# Which of the films with (001) faces has the wanted electron affinity

Target: an electron affinity of 4.95 eV, within 0.10 eV, among 10 films with (001) faces. Candidates are computed in turn with PBE in VASP. Earlier calculations already provide the mean nearest-neighbour distances of the candidates, shown here:

| candidate | crystal structure | film | mean nearest-neighbour distance (Å) |
|---|---|---|---|
| TeO2(001) | P2_12_12_1 | 13.2 Å | 1.8890 |
| Y2ZrCdO6(001) | P2_1/c | 11.5 Å | 2.1193 |
| TiO2(001) | P2_1/c | 10.0 Å | 1.8470 |
| Na4IrO4(001) | I4/m | 4.8 Å | 2.0897 |
| Si3GeO8(001) | Immm | 9.2 Å | 1.7659 |
| ZnF2(001) | rutile | 6.3 Å | 1.9483 |
| GeO2(001) | Pa-3 | 4.8 Å | 1.8462 |
| SiO2(001) | P4_32_12 | 8.8 Å | 1.5962 |
| CsCl(001) | rock salt | 3.5 Å | 3.5378 |
| HfO2(001) | rutile | 11.3 Å | 2.0167 |

Among films with (001) faces, those whose mean nearest-neighbour distance is larger have mostly shown a smaller electron affinity in earlier results. The search uses this as a guide. Starting with ZnF2(001), the calculated electron affinity is 4.45 eV. The result is too low. Next comes Si3GeO8(001), whose mean nearest-neighbour distance is smaller (1.7659 Å). It gives 5.40 eV. A straight line through the last two results puts the target at a mean nearest-neighbour distance of about 1.8523 Å. Of those left, TiO2(001) comes nearest (1.8470 Å) and gives 4.92 eV. With this result the search has found its crystal, after three runs.